### InAgSe2 (I-42d): adjusting share of In replaced by Al to obtain a required lattice parameter b

The aim is to find the share of In replaced by Al at which InAgSe2 (I-42d) attains a lattice parameter b of 8.67 Å (tolerance 0.01 Å). Calculations with HSE06 in VASP are used to answer this. Only the settings 0, 25, 50, 75 and 100 % are accessible to the calculations.

The search begins at 50 %, which gives 8.61 Å. A second run is needed to find the direction, the first value being too low. It is made at 75 % and gives 8.56 Å. A linear estimate from the last two results places the target near 20 %. At 25 %, the closest setting available, the value is 8.67 Å. This meets the target within the tolerance. The search concludes after three runs.

The table below lists all runs described above, in the order in which they were carried out.

| share replaced (%) | b (Å) |
|---|---|
| 50 | 8.61 |
| 75 | 8.56 |
| 25 | 8.67 |